At which biaxial strain in the (001) plane does the minimum direct gap of CsSnBrCl2 (P4/mmm) reach 0.80 eV, to within 0.02 eV? Calculations with WC in PySCF are used to find out. The crystal structures had been relaxed beforehand with another method, r2SCAN. A run may be requested at 0, +1, +2 and +3 %, but not at any other setting.

The first run, at 0 %, gives 0.41 eV. With the first run already at an end of the range and its value too low, there was just one direction left to go. Moving that way to +2 % gave 0.68 eV. The last two points, joined by a straight line, reach the target at about +2.9 %. The closest available setting, +3 %, gives 0.80 eV. The value lies inside the tolerance, so the search finishes with three runs.